The task is to find, among 12 crystals of three elements, a crystal with a band gap of 4.38 eV, give or take 0.20 eV. We compute the candidates one by one with AM05 in Quantum ESPRESSO. We already have the formation energy of every candidate from earlier calculations. The table shows them.

```
candidate              formation energy (eV/atom)
NbVC2 (R-3m)                               −0.533
HfPdSi (half-Heusler)                      −0.779
MgZn2O3 (I-4m2)                            −1.761
CaZn2O3 (I-4m2)                            −1.793
Al4SbAs3 (P3m1)                            −0.288
ZrCoBi (half-Heusler)                      −0.456
BaCu2S2 (I4/mmm)                           −0.909
TiGeO4 (F-43m)                             −2.295
LuYO3 (P3m1)                               −3.552
Al2Ni7Ge2 (P-6m2)                          −0.387
TiNbRu2 (P4/mmm)                           −0.471
ZrPdSi (half-Heusler)                      −0.816
```

We use a trend from earlier results for crystals of three elements: where the formation energy is higher, the band gap is mostly smaller.

The first candidate is HfPdSi. Its band gap comes out as 0.71 eV. That falls short. A lower formation energy should help, so we take TiGeO4 with −2.295 eV/atom. It yields 4.41 eV. This crystal fits, and the search is done after two runs.